The aim is to identify one of 10 crystals that contain indium with a band gap of 1.093 eV, accurate to 0.040 eV, and PBE calculations in GPAW are carried out candidate by candidate. Before these calculations, all structures were relaxed using PBEsol. The mean atomic mass of every candidate is already known and is listed in the following table.

```
candidate            mean atomic mass (u)
Al2In2Bi2AsP (Cmm2)                100.93
In5SbP4 (I-4)                       81.98
CsRbInAgCl6 (F-43m)                 65.38
AlGa3In4N8 (P-4)                    50.47
Ga3In2N5 (C2)                       50.88
Nb3In (Pm-3n)                       98.38
Lu2GaInSe6 (P-6m2)                 100.83
In8AsP7 (Fmm2)                      75.64
AlInAsP (Pmm2)                      61.92
KInBrCl (P4mm)                      67.32
```

For crystals that contain indium, earlier results show that the mean atomic mass and the band gap mostly move in opposite directions, with a higher mean atomic mass usually coinciding with a smaller band gap, and the search made use of this.

The first candidate is In8AsP7, whose band gap comes out as 0.566 eV. Too low a result leads next to AlInAsP, whose mean atomic mass of 61.92 u is lower, and the calculation gives 1.107 eV. This value matches the target of 1.093 eV within the tolerance, so this crystal is the one sought.